At which biaxial strain in the (0001) plane does the static permittivity of CaBe2CS (P3m1) come to 14.9, within 0.1? This question is addressed by PBE calculations performed with Quantum ESPRESSO 7.5. Runs are available exclusively at 0, +1.2, +2.4 and +3.6 %, and no intermediate settings were examined.

An initial run at 0 % yields 14.5.

With the extreme setting yielding an insufficient value in the first run, the remaining candidates all lie on a single side. The subsequent calculation at +2.4 % returns 15.5.

A linear estimate based on the last two runs places the target near +1.0 %. The closest setting available is +1.2 %, which yields 14.9.

Agreement with 14.9 is thus achieved within the tolerance, concluding the search after three runs.